At what biaxial strain in the (001) plane does the Fermi velocity of TaWC2 (P4/mmm) come to 8.42 ×10⁵ m/s, within 0.01 ×10⁵ m/s? To answer this, we carried out PBEsol calculations with FLEUR MaX-R8.1. Runs could be performed only at -1.5, -0.75, 0, +0.75 and +1.5 %.

The search begins at 0 %, with a result of 8.37 ×10⁵ m/s. Because the value is too low and one run gives no direction, we made a second run at -0.75 %. This yields 8.43 ×10⁵ m/s. This is within the tolerance of the target, and the search ends here. By interpolation between the runs, the exact value of 8.42 ×10⁵ m/s corresponds to about -0.625 %.